We want the biaxial strain in its plane that brings the ionisation energy of SnSe (single layer) to 4.842 eV. A deviation of up to 0.050 eV is accepted. The runs use PBEsol, in Quantum ESPRESSO 7.5. The structures were relaxed beforehand with PBE. Calculations can be run at 0, +1.2, +2.4 and +4.8 %, and at no other setting.

At +4.8 %, the starting point, the value is 5.002 eV. The first setting was the outermost one available. Its value was too high. So the remaining choices all lie on one side. We try +2.4 % next and obtain 4.740 eV. We stop here with no setting found. Between the neighbours +2.4 % and +4.8 %, the results straddle 4.842 eV. Neither is within the tolerance. +2.4 % is nearest, giving 4.740 eV. A straight line through both results hits the target at around +3.3 %.